Screening of crystals of space group I-42m for a target value of estimated Vickers hardness

Among 10 crystals of space group I-42m, a crystal with an estimated Vickers hardness of 8.2 GPa ± 0.2 GPa is sought. Candidates are calculated one after another using GPAW at the PBEsol level.

For each candidate, the bulk modulus has been obtained in earlier calculations. These values are listed here.

<table>
<tr><th>candidate</th><th>bulk modulus (GPa)</th></tr>
<tr><td>Al4Sb2AsP</td><td>65</td></tr>
<tr><td>Al4As3P</td><td>76</td></tr>
<tr><td>In4SbAs2P</td><td>56</td></tr>
<tr><td>Si7Sn</td><td>85</td></tr>
<tr><td>AlGaIn2Sb4</td><td>46</td></tr>
<tr><td>Al4AsP3</td><td>84</td></tr>
<tr><td>B4Sb2AsP</td><td>127</td></tr>
<tr><td>Al4SbAs3</td><td>67</td></tr>
<tr><td>Al4SbAs2P</td><td>70</td></tr>
<tr><td>In4SbP3</td><td>61</td></tr>
</table>

The choice of candidates is guided by earlier results for crystals of space group I-42m, in which a higher bulk modulus mostly goes with a higher estimated Vickers hardness.

Al4As3P was calculated first and yielded 6.2 GPa. To bring the value up, the next pick had a higher bulk modulus. It was Si7Sn, whose bulk modulus was 85 GPa, and the result was 8.2 GPa. This is within the tolerance of the target, so this crystal is the one sought, and the search was ended after two runs.